Locating a target density of states near the Fermi level among crystals of two elements

A density of states near the Fermi level of 1.164 states/eV per atom, to within 0.060 states/eV per atom, is the aim of a search among 14 crystals of two elements. Candidates are calculated one at a time with PBEsol+U in VASP.

Values of the volume per atom, obtained in earlier calculations, are given for each candidate in the following table.

| candidate | volume per atom (Å³) |
|---|---|
| ThLa | 31.9 |
| GdCd | 25.7 |
| GdCu | 20.7 |
| LaAg | 26.4 |
| MgCd | 20.6 |
| GdAg | 23.5 |
| ThY | 30.8 |
| MnAl | 12.4 |
| ThGd | 30.9 |
| MgSc | 22.6 |
| ScAg | 19.4 |
| CdAg | 18.2 |
| ScAl | 18.7 |
| LiAg | 14.9 |

Among crystals of two elements, a higher density of states near the Fermi level is mostly seen where the volume per atom is larger, according to earlier results. This guides the selection. For MgCd, taken first, the density of states near the Fermi level is found to be 0.338 states/eV per atom. Too low a value is obtained, so the search moves to a larger volume per atom. For ThY, with 30.8 Å³, the result is 1.548 states/eV per atom. A volume per atom of about 27.6 Å³ is estimated for the target by a straight line through the last two points. LaAg, with 26.4 Å³, comes nearest and yields 1.078 states/eV per atom. The search was stopped after three runs. A volume per atom between 26.4 Å³ and 30.8 Å³ is indicated for the wanted crystal, but none of the remaining candidates lies in that interval. The nearest value, 1.078 states/eV per atom, was found for LaAg.